The task: find, among 12 crystals that contain cadmium, one with a minimum optical phonon frequency of 49 cm⁻¹, to within 2 cm⁻¹. Each candidate is calculated separately with PET-OMat-S in UPET. Each candidate's bulk modulus has been calculated before. The values are listed below.

| candidate | bulk modulus (GPa) |
|---|---|
| Zn3Cd3P4 (P-43m) | 56 |
| Mg2BeCd2HgSe6 (Pm) | 47 |
| Mn2CdNi (P4/mmm) | 95 |
| Zn3Cd2TeS4 (R3m) | 53 |
| HfCd2GeO6 (R3) | 170 |
| ZnCd4Te3S2 (R3m) | 41 |
| Zn3CdO4 (P-4m2) | 118 |
| CdPb4Te4Se (R3m) | 37 |
| ZnCdHgS3 (P3m1) | 55 |
| CaCdSn2 (P4/mmm) | 41 |
| CdHg6Te4Se3 (R3m) | 36 |
| LiLaCdP2 (Pmmm) | 58 |

In crystals that contain cadmium, bulk modulus and minimum optical phonon frequency mostly rise together: a higher bulk modulus goes with a higher minimum optical phonon frequency. Earlier results show this, and we use it here.

The first candidate is HfCd2GeO6. Its minimum optical phonon frequency comes out at 61 cm⁻¹. Too high. We move to a lower bulk modulus and pick Zn3CdO4, whose bulk modulus is 118 GPa. This gives 66 cm⁻¹. The result for Zn3CdO4 moved away from the target. This goes against the rule of thumb. So bulk modulus is not all that counts. The search goes on. Since the result is too high, we choose a crystal with a lower bulk modulus. This is Mn2CdNi, at 95 GPa. Its result is 101 cm⁻¹. For Mn2CdNi, the value moved the wrong way. The bulk modulus alone does not decide the result. We continue. Since the result is too high, we choose a crystal with a lower bulk modulus. This is CdHg6Te4Se3, at 36 GPa. Its result is 14 cm⁻¹. A straight line through the last two results reaches the target at a bulk modulus near 60 GPa. The closest candidate still left is LiLaCdP2 (58 GPa), which gives 50 cm⁻¹. That matches the target. The search stops here.